Here the search runs over crystals, not settings: 14 crystals of space group P-42_1m that contain oxygen, each calculated in turn with SevenNet-0 in SevenNet, until one has a density of 5.777 g/cm³ within 0.200 g/cm³.

This table lists the known mean atomic mass of each candidate.

```
candidate	mean atomic mass (u)
NbAlO4	30.65
TiSiO4	23.32
HfVO4	48.90
HfNbO4	55.90
ZrSiO4	30.55
VAlO4	23.65
Sr2MgSi2O7	30.64
MgTa2O6	53.58
HfSnO4	60.20
HfSiO4	45.10
AlPO4	20.33
Y2Si3P4O3	36.16
SiGeO4	27.45
SnSiO4	35.13
```

For crystals of space group P-42_1m that contain oxygen, earlier results suggest that the density is mostly higher when the mean atomic mass is higher. We let this guide the search.

First comes Sr2MgSi2O7: 3.565 g/cm³. The result is below the target, so we move to a higher mean atomic mass. The crystal HfVO4, at 48.90 u, gives 6.990 g/cm³. A straight line through the last two results puts the target at a mean atomic mass of about 42.43 u. Of the crystals left, HfSiO4 (45.10 u) comes nearest, and it gives 7.254 g/cm³. The rule of thumb fails for HfSiO4: its result moved away from the target. The mean atomic mass is not the whole story, so we go on. To come down, we choose SnSiO4, whose mean atomic mass is lower, at 35.13 u. Its result is 5.736 g/cm³. That matches 5.777 g/cm³ closely enough, and we have found our crystal.